A target lattice parameter b of 6.5339 Å, with a tolerance of 0.0080 Å, is set for Zr7HfN8 (C2/m). The required share of N replaced by C is located by calculations with PBEsol in Quantum ESPRESSO 7.5. Only the settings 0, 37.5, 62.5, 75 and 100 % are available for runs.

The initial calculation is performed at 0 % and yields 6.4296 Å. 37.5 % was chosen next and gave 6.4933 Å. It was selected because the first run, made at an extreme setting, gave a value that was too low, which leaves only the settings on one side. A straight line through the last two runs reaches the target at about 61 %. The nearest available setting, 62.5 %, gives 6.5353 Å. This is within the tolerance, and the search ends after three runs.